Dependence of the density of LiHf2SbO6 (I-42m) on the pressure

This section determines the pressure that brings the density of LiHf2SbO6 (I-42m) to 7.835 g/cm³, to within 0.020 g/cm³, using PBEsol as implemented in VASP 6.6.1. Calculations are available only at the settings 0, 2, 4 and 8 GPa.

The search begins at 8 GPa, where the result is 8.012 g/cm³.

It is established that pressure raises the density. Since the value so far is too high, the search moved to 4 GPa, where the calculation gave 7.842 g/cm³.

This meets the target of 7.835 g/cm³ within the tolerance, and the search concludes after two runs.